## Finding the thickness of a hydrogen-capped film with (110) faces at which GeSn (zinc blende) reaches a target ionisation energy

For GeSn (zinc blende), the thickness of a hydrogen-capped film with (110) faces giving an ionisation energy of 4.937 eV within 0.020 eV is located with PBEsol calculations in VASP. Prior to these calculations, the structures were relaxed with PBE. Computations were restricted to 4.4, 6.6, 8.8 and 11 Å.

We start at 6.6 Å, which gives 4.641 eV. This falls short of the target, and a single point does not show which way to move. A run at 4.4 Å gives 4.923 eV. This meets the target within tolerance, which ends the search.